## Matching a target elastic constant C12 within crystals of space group F-43m that contain selenium

Question: which of 10 crystals of space group F-43m that contain selenium reaches an elastic constant C12 of 46 GPa, within 1 GPa? I answer it one calculation at a time, with MACE-MPA-0 in MACE 0.3.16. Known volumes per atom of the candidates, from earlier calculations:

| candidate | volume per atom (Å³) |
|---|---|
| Ta4AlTe4Se4 | 25.75 |
| AlMo4Se8 | 20.83 |
| Cr4InAuSe8 | 22.61 |
| Ta4FeTe4Se4 | 24.93 |
| Al4FeHgSe8 | 22.58 |
| FeMo4Se8 | 20.58 |
| V4InAuSe8 | 22.65 |
| InCo4AuSe8 | 20.09 |
| InMo4Se8 | 21.83 |
| Ga4InAuSe8 | 23.95 |

For crystals of space group F-43m that contain selenium, I know from earlier results that the elastic constant C12 is mostly lower when the volume per atom is larger. I pick candidates accordingly.

I start with InMo4Se8. Its elastic constant C12 comes out at 56 GPa. Too high. Moving to a larger volume per atom, the next choice is Ta4AlTe4Se4 (25.75 Å³), which yields 46 GPa. That matches 46 GPa, so the search ends here.